Crystals of space group R3m screened for mean nearest-neighbour distance

I used PET-OMat-S+D3(BJ) in UPET 0.3.1 to find which of 10 crystals of space group R3m reaches a mean nearest-neighbour distance of 1.90 Å. The tolerance was 0.02 Å, and each run covered one candidate.

For all candidates, the mean atomic mass is known beforehand:

| candidate | mean atomic mass (u) |
|---|---|
| NaAgCl2 | 50.4 |
| Zn3Cd2SeS4 | 62.8 |
| Mg5TeSe2S2 | 47.1 |
| Zr2BrN2Cl | 54.3 |
| ScSbTe2S | 90.8 |
| InSbTe2S | 104.8 |
| Zn4SeS3 | 54.6 |
| Y2GaInN4 | 52.3 |
| CdHgTeS | 118.2 |
| AlN | 20.5 |

Among crystals of space group R3m, a higher mean atomic mass mostly goes with a larger mean nearest-neighbour distance. That is what earlier results show. It guided my choice here. The search began with Mg5TeSe2S2. That gives 2.52 Å. Too high, so I picked AlN, whose mean atomic mass is lower at 20.5 u. Its result is 1.89 Å. That settles it, after two runs in total.